Among 10 crystals of space group Cm, which one has a maximum zone-centre phonon frequency without LO shift of 330 cm⁻¹, within 20 cm⁻¹? PET-MAD-S 1.6 calculations in UPET are run for one candidate at a time.

The volume per atom of each candidate is known from earlier calculations. The table lists them.

| candidate | volume per atom (Å³) |
|---|---|
| Al3B5As8 | 17.36 |
| Zr5HfN6 | 11.94 |
| TaVCN | 10.09 |
| HfNb2MoN4 | 10.67 |
| Sn2Sb2Te5 | 33.96 |
| Zn4HgSe2S3 | 22.01 |
| ZnGaAgSe3 | 24.16 |
| Al4Ga2Sb5As | 28.21 |
| Al2GaIn2N5 | 12.47 |
| GePb4C | 29.05 |

For crystals of space group Cm, earlier results indicate that the maximum zone-centre phonon frequency without LO shift is mostly lower where the volume per atom is larger. The search uses this to decide which candidate to try.

1. Starting with TaVCN gives a maximum zone-centre phonon frequency without LO shift of 654 cm⁻¹.
2. Above the target. A larger volume per atom is needed, so ZnGaAgSe3 comes next, with 24.16 Å³. Its result is 258 cm⁻¹.
3. A straight line through the last two points meets the target near a volume per atom of 21.60 Å³. Among those left, Zn4HgSe2S3 is nearest with 22.01 Å³. Its result is 329 cm⁻¹.

This is the one that was looked for, with the target of 330 cm⁻¹ met.